**Tuning the in-plane stress of K3S2O (P3) by biaxial strain in the (0001) plane**

Aim: to find the biaxial strain in the (0001) plane at which the in-plane stress of K3S2O (P3) reaches −0.777 GPa, within 0.080 GPa. Method: SevenNet-l3i5 calculations in SevenNet. Only the settings -1.6, -0.8, +0.8 and +1.6 % are available for the calculations.

The first run is made at −0.8 % and gives −0.383 GPa. At this stage the result is too high, and more stretching needs more tensile stress. Setting −1.6 % is therefore run next. It gives −0.766 GPa. This meets the target of −0.777 GPa: at −1.6 % the result is −0.766 GPa, after two runs in all.